Search across 14 crystals that contain indium. Target Debye temperature: 230 K ± 10 K. Each candidate is run with MACE-MPA-0 in MACE.

For each candidate, volume per atom is already known from earlier calculations:

<table>
<tr><th>candidate</th><th>structure</th><th>volume per atom (Å³)</th></tr>
<tr><td>ScAlGa6In4N12</td><td>Cm</td><td>13.184</td></tr>
<tr><td>Lu2In3N5</td><td>Immm</td><td>12.977</td></tr>
<tr><td>Sc2Al5InO12</td><td>R3</td><td>9.906</td></tr>
<tr><td>InN</td><td>rock salt</td><td>12.931</td></tr>
<tr><td>GaIn4AsP4</td><td>Imm2</td><td>26.047</td></tr>
<tr><td>Y4InN5</td><td>R-3m</td><td>14.473</td></tr>
<tr><td>Mg3GaInO6</td><td>R3m</td><td>12.202</td></tr>
<tr><td>In5As2P2N</td><td>R3m</td><td>25.439</td></tr>
<tr><td>GaInCu2O4</td><td>P2/m</td><td>12.899</td></tr>
<tr><td>BaIn2SbP</td><td>P6_3mc</td><td>32.958</td></tr>
<tr><td>Al2GaIn3Sb6</td><td>P-4m2</td><td>32.825</td></tr>
<tr><td>Al2Ga2InAs2P3</td><td>Cm</td><td>22.891</td></tr>
<tr><td>In3Ru2Pb</td><td>Pmma</td><td>22.354</td></tr>
<tr><td>AlGa2In2Sb3As2</td><td>Cm</td><td>29.654</td></tr>
</table>

Earlier results for crystals that contain indium show that a larger volume per atom mostly comes with a lower Debye temperature. This guides the choice of candidate.

Starting point Al2GaIn3Sb6, result 209 K.

This lies below the target. A crystal with a smaller volume per atom is tried next: AlGa2In2Sb3As2, at 29.654 Å³. The result is 227 K.

This crystal meets the target within tolerance. The search stops here.